Choosing the biaxial strain in the (0001) plane that gives FeNi (R-3m) its target maximum atomic spin moment

The maximum atomic spin moment of FeNi (R-3m) is to be brought to 2.487 μB, within 0.004 μB, by choosing the biaxial strain in the (0001) plane. Each run is a PBE calculation in FLEUR MaX-R8.1. The geometries used here come from relaxations with PBEsol. The available settings are 0, +0.5, +1 and +1.5 %. Runs cannot be performed anywhere else.

A first calculation at 0 % yields 2.457 μB. Since the first run was already at an end of the range and came out too low, all remaining settings lie on one side. +1 % is next and gives 2.514 μB. A straight line through the two latest results meets the target near +0.53 %, so the next run is at +0.5 %: 2.486 μB. The result agrees with the target of 2.487 μB within the tolerance, so no further runs are needed.